## Memo: share of La replaced by Sc needed to reach a target volume per atom for LaAlO3 (cubic perovskite)

The task is to locate the share of La replaced by Sc at which LaAlO3 (cubic perovskite) reaches a volume per atom of 9.99 Å³, with a tolerance of 0.07 Å³. Calculations were done with r2SCAN in VASP. Runs are available only at 0, 25, 50, 75 and 100 %.

The first run, at 25 %, gives 10.48 Å³. A second point is needed to find the direction, as the value is too high. At 50 % it is 10.13 Å³. The last step went the right way but not far enough, so 75 %, further on, is next. It gives 9.77 Å³. The search ends without a match. The target of 9.99 Å³ lies between the results for 50 % and 75 %, two neighbouring settings, but neither is within tolerance. The closest is 50 %, with 10.13 Å³. A straight line between the two results reaches the target at about 60 %.

For reference, the runs are tabulated here in the sequence in which they were carried out.

\begin{tabular}{lr}
\hline
share replaced (\%) & volume per atom (Å³) \\
\hline
25 & 10.48 \\
50 & 10.13 \\
75 & 9.77 \\
\hline
\end{tabular}